Search among crystals that contain tin for a set Young's modulus

The aim is to find which of 15 crystals that contain tin has a Young's modulus of 73 GPa, to within 8 GPa. The Young's modulus is calculated for one candidate at a time with LDA in VASP. Each candidate's formation energy is already known from earlier work and is given in the table below.

```
candidate	formation energy (eV/atom)
SnTe (rock salt)	-0.28
Ni2AuSn (Heusler)	-0.17
SnSeS (P3m1)	-0.43
SnSe (rock salt)	-0.44
SiGeSn2 (Pmm2)	0.11
Sn4SeS7 (R3m)	-0.48
Si2Ge3Sn (I-4m2)	0.07
Hf2GeSnO8 (Immm)	-2.97
Mg2SiSnN4 (I-4)	-1.05
GeSn (wurtzite)	0.04
Ba2ZrSnO6 (Fm-3m)	-3.18
Sn2SeS (R-3m)	-0.48
SnSiO4 (Cmmm)	-2.48
Si5Sn (I-4m2)	0.10
SnSiO4 (I-4m2)	-2.40
```

Among crystals that contain tin, a higher formation energy has mostly gone with a lower Young's modulus in earlier results. The search uses this to pick the next candidate.

The search starts with SnSe, which gives 82 GPa.

Too high, so SnTe is chosen next for its higher formation energy of −0.28 eV/atom. Its result is 81 GPa.

This crystal is therefore the one that was looked for, and no further candidates need checking.